Which of these 13 crystals of three elements reaches a maximum zone-centre phonon frequency without LO shift of 692 cm⁻¹, within 20 cm⁻¹? We find out by running PBE in the unnamed plane-wave code on one candidate after another. From earlier calculations we already know the mean nearest-neighbour distance of each candidate:

```
candidate  structure  mean nearest-neighbour distance (Å)
SrCa2F6       I4/mmm                                 2.42
YCuO2       P6_3/mmc                                 1.94
TiSe2O6       P2_1/c                                 1.75
K2PtF6         P-3m1                                 2.19
ZrAgS2           R3m                                 2.64
NaHO            Cmcm                                 1.43
LaAl3Hg         I4mm                                 2.77
Mg2SnO4       spinel                                 2.02
Al2GaP3         Imm2                                 2.38
AlGaFe2       P4/mmm                                 2.50
V3Bi3N8           Pm                                 1.94
Pb4SeS3         R-3m                                 3.02
LiPbN       P4_2/mmc                                 2.15
```

We can use a trend from earlier results. For crystals of three elements, the maximum zone-centre phonon frequency without LO shift is mostly lower where the mean nearest-neighbour distance is larger.

1. The first candidate, Al2GaP3, comes out at 431 cm⁻¹.
2. Since the result is below the target, we pick K2PtF6, with a smaller mean nearest-neighbour distance of 2.19 Å. Result: 557 cm⁻¹.
3. Going by a straight line through the last two points, a mean nearest-neighbour distance of about 1.99 Å should hit the target. The nearest candidate left is Mg2SnO4 (2.02 Å), giving 678 cm⁻¹.

That is within the tolerance, so the search is over.